# Finding the pressure at which BaAl2SnO6 (R32) reaches a target lattice parameter c

To find the pressure that brings the lattice parameter c of BaAl2SnO6 (R32) to 13.269 Å (tolerance 0.010 Å), we ran a series of rigid-ion Morse calculations in LAMMPS. Only the settings 0, 1.5, 3, 4.5 and 6 GPa are accessible in the present set of runs.

We started at 0 GPa, which gives 13.468 Å. At this stage the result was too high. It is known that pressure usually shortens the lattice parameters, so 3 GPa was chosen next, giving 13.361 Å. Linear estimation from the last two results places the target near 5.6 GPa, so we ran 6 GPa, which yields 13.266 Å. This lies within the tolerance, and the search for 13.269 Å ended after three runs.